**Films that contain tin screened for surface energy**

Among 13 films that contain tin, one with a surface energy of 0.45 J/m² (tolerance 0.05 J/m²) is sought. Each candidate is calculated in turn at the r2SCAN level in VASP. Values of mean nearest-neighbour distance for each candidate, from earlier calculations, are listed below.

| candidate | crystal structure | film | mean nearest-neighbour distance (Å) |
|---|---|---|---|
| GeSn(100) | C2/m | 8.1 Å | 2.659 |
| SnO2(100) | Pbcn | 7.1 Å | 2.006 |
| Pd3Sn(111) | Cu3Au type | 6.9 Å | 2.795 |
| Ni3Sn4(001) | C2/m | 15.0 Å | 2.560 |
| Mg2Cu2SnSb(100) | Pmn2_1 | 8.7 Å | 2.613 |
| GeSnSb2Te5(010) | Cm | 9.3 Å | 2.854 |
| Mg2PtSn(0001) | P6_3/mmc | 12.6 Å | 2.713 |
| KSnAs(10-10) | P6_3mc | 14.2 Å | 2.892 |
| SnAs(110) | rock salt | 8.1 Å | 2.719 |
| SnSiO4(010) | Cmmm | 16.1 Å | 1.841 |
| Sn4PbSe5(110) | I4/mmm | 9.0 Å | 2.930 |
| CdSnP2(110) | I-42d | 4.2 Å | 2.454 |
| Sn3TeSe2(100) | Immm | 6.5 Å | 2.914 |

For films that contain tin, earlier results indicate that a larger mean nearest-neighbour distance mostly goes with a lower surface energy. The next candidate is chosen on this basis.

1. Starting with Ni3Sn4(001), the result is 0.99 J/m².
2. Since the value is above the target, Sn3TeSe2(100) is chosen next for its larger mean nearest-neighbour distance of 2.914 Å. It yields 0.44 J/m².

This meets the target of 0.45 J/m², so the search ends with this crystal after two runs.